I searched 8 crystals that contain calcium for a band gap of 2.5 eV, allowing 0.2 eV either way, calculating one candidate at a time with rSCAN in GPAW 26.7.0. The geometries were relaxed with PBEsol in a separate step before I ran these calculations. The mean atomic mass of each candidate was already known. I list it below.

\begin{tabular}{lrr}
\hline
candidate & structure & mean atomic mass (u) \\
\hline
SrCaLi2H6 & P4/mmm & 15 \\
Ca2SeS & P4/mmm & 48 \\
CaMgO2 & R-3m & 24 \\
Ca3BiN & Pm-3m & 69 \\
CaO & rock salt & 28 \\
CaPd & CsCl type & 73 \\
Na3CaLuSe4 & P-43m & 67 \\
CaTl & CsCl type & 122 \\
\hline
\end{tabular}

In my earlier results for crystals that contain calcium, those with a higher mean atomic mass mostly have a smaller band gap. I used this to guide the choice, but only within crystals that contain calcium.

1. For the first candidate, CaMgO2, I obtained 5.0 eV.
2. The result was above the target, so the next run was Ca3BiN, with its higher mean atomic mass of 69 u. It gave 0.7 eV.
3. The last two results place the target at a mean atomic mass of about 50 u on a straight line. Nearest among the remaining crystals is Ca2SeS (48 u), which gave 2.6 eV.

The value is close enough to 2.5 eV, so this crystal is the one I wanted, found after three runs.